## BPO4 (I-4): the strain along [100] under uniaxial stress needed for a wanted volume per atom

I search for the strain along [100] under uniaxial stress that brings the volume per atom of BPO4 (I-4) to 10.96 Å³ ± 0.01 Å³, calculating with PBE in VASP. The settings I can compute are limited to -0.5, 0, +0.5 and +1 %.

Starting at 0 %, I get 11.02 Å³.

So far the result is too high. Because stretching a crystal usually gives it more volume, the next run used -0.5 %. It gives 10.97 Å³. That is within the tolerance, so the search ends here.